Here we search for the biaxial strain in the (001) plane that gives Ga3AlAs4 (P-4m2) a mean nearest-neighbour distance of 2.443 Å, within 0.001 Å, using PBEsol in the unnamed plane-wave code. The choice is limited to -1, 0, +1 and +2 %, the only settings at which runs can be made.

A first run at 0 % gives 2.452 Å. The value is too high. Since stretching a crystal usually moves its atoms apart, the next setting to try is -1 %, which gives 2.443 Å. That is close enough to 2.443 Å, so we stop.